# Adjusting pressure to reach a chosen lattice parameter a for Co2PI (P-6m2)

This search looks for the pressure giving Co2PI (P-6m2) a lattice parameter a of 3.3465 Å, with a tolerance of 0.0060 Å. Each run is a PBE calculation in VASP 6.6.1. Runs can only be done at 0, 5, 10 and 15 GPa. Nothing in between is available.

We begin at 15 GPa, which gives 3.2720 Å.

Current result too low. Physically, pressure usually shortens the lattice parameters. That points towards 10 GPa, which returns 3.3067 Å.

A straight line through the last two runs reaches the target at about 4.3 GPa. The nearest setting available is 5 GPa, which gives 3.3454 Å.

That is within the tolerance of the target, so the search stops here after three runs.